Among 8 crystals of space group P-43m that contain phosphorus, the aim is to find one with a band gap of 0.28 eV, within 0.03 eV, by calculating the band gap with LDA in Elk for one candidate after another. The structures used here had been relaxed beforehand with r2SCAN. For every candidate the mean atomic mass is already known, as listed below.

| candidate | mean atomic mass (u) |
|---|---|
| Ga4SbP3 | 61.7 |
| Ga4AsP3 | 55.8 |
| Sn3P4 | 68.6 |
| Ga4Sb3P | 84.4 |
| In4Sb3P | 106.9 |
| Si3P4 | 29.7 |
| Cu3PSe4 | 67.2 |
| Ga4BiP3 | 72.6 |

Earlier results for crystals of space group P-43m that contain phosphorus show that those with a higher mean atomic mass mostly have a smaller band gap, which guides the choice among these candidates. The search starts with Cu3PSe4, which gives 0.00 eV. That is too low, so a crystal with a lower mean atomic mass comes next: Ga4AsP3, whose mean atomic mass is 55.8 u. It gives 1.13 eV. By a linear estimate from the last two results, the target corresponds to a mean atomic mass of about 64.4 u. The closest remaining candidate, Ga4SbP3 at 61.7 u, gives 0.29 eV. Since this is within the tolerance of the target value, this crystal is the one that was looked for, found after three runs.